I want to find which of the 13 crystals of three elements reaches a longitudinal speed of sound of 6.772 km/s, within 0.200 km/s. To answer this I calculate one candidate at a time with SevenNet-l3i5+D3(BJ) in SevenNet 0.13.0.

For each candidate I already have the mean atomic mass:

| candidate | structure | mean atomic mass (u) |
|---|---|---|
| Al2PO5 | P-1 | 20.62 |
| AgInTe2 | I-42d | 119.47 |
| Mg3CdO4 | P-43m | 31.17 |
| GaInAs2 | P3m1 | 83.60 |
| CdSnO3 | R32 | 55.82 |
| GaIn5Sb6 | Cm | 114.53 |
| HfGeO4 | Cmmm | 52.52 |
| Si5PbN8 | R-3m | 32.83 |
| GaInN2 | P-4m2 | 53.14 |
| YInO3 | R32 | 50.34 |
| Cs3Rb5O4 | Cm | 74.17 |
| GePbO4 | Cmmm | 57.30 |
| ScInN2 | Fd-3m | 46.95 |

Earlier results for crystals of three elements show that those with a higher mean atomic mass mostly have a lower longitudinal speed of sound. This relation guides the choice among the candidates. First run: Si5PbN8, giving 8.843 km/s. That is too high, so the next candidate should have a higher mean atomic mass. I chose GePbO4, whose mean atomic mass is 57.30 u. It gives 5.548 km/s. From the last two runs, a straight line reaches the target at a mean atomic mass of about 48.21 u. I took ScInN2 (46.95 u), the nearest one left, and got 6.780 km/s. That matches the target of 6.772 km/s, and the search ends after three runs.